**Selecting from crystals of space group R3m that contain sulfur by transverse speed of sound**

The task was to identify, among 8 crystals of space group R3m that contain sulfur, a crystal with a transverse speed of sound of 1.8 km/s ± 0.1 km/s. I calculated candidates one by one using SevenNet-l3i5 in SevenNet. Earlier calculations provide the mean nearest-neighbour distance for all candidates. I list them here.

```
candidate,mean nearest-neighbour distance (Å)
MgHg3Se2S2,2.614
MgZn3Se2S2,2.414
Zn2Hg3Se2S3,2.481
Cd5Te2SeS2,2.672
CdPbSeS,2.859
NbCu3SeS3,2.353
Zn7SeS6,2.365
ZrHf2SnS8,2.615
```

Among crystals of space group R3m that contain sulfur, earlier results indicate that a larger mean nearest-neighbour distance usually comes with a lower transverse speed of sound. This tells me which candidate to try.

1. Starting candidate: MgZn3Se2S2, result 2.3 km/s.
2. The result is above the target. Next came MgHg3Se2S2, with a larger mean nearest-neighbour distance of 2.614 Å, which gave 1.5 km/s.
3. A straight line through the last two results puts the target at a mean nearest-neighbour distance of about 2.539 Å. Of the remaining candidates, Zn2Hg3Se2S3 comes nearest (2.481 Å), and it gave 1.6 km/s.

I stopped after three runs without finding the crystal. Given the search rule and my results, its mean nearest-neighbour distance should lie between 2.414 Å and 2.481 Å, and every untried candidate falls outside that range. The best I reached was 1.6 km/s for Zn2Hg3Se2S3.